## Tuning the density of SiGe3 (P-4m2) by biaxial strain in the (001) plane

Using Quantum ESPRESSO 7.5 with PBEsol, we searched for the biaxial strain in the (001) plane that brought the density of SiGe3 (P-4m2) to 4.74 g/cm³, within a tolerance of 0.02 g/cm³. Only the settings -3, -1.5, 0, +1.5 and +3 % were available for the calculations.

The search began at 0 %, which gave 4.64 g/cm³.

The result was too low, so the next setting was taken on the side indicated by the relation that stretching a crystal usually lowers its density. −1.5 % was then calculated, giving 4.73 g/cm³. The result was accordingly accepted as matching the target of 4.74 g/cm³, and the search was stopped.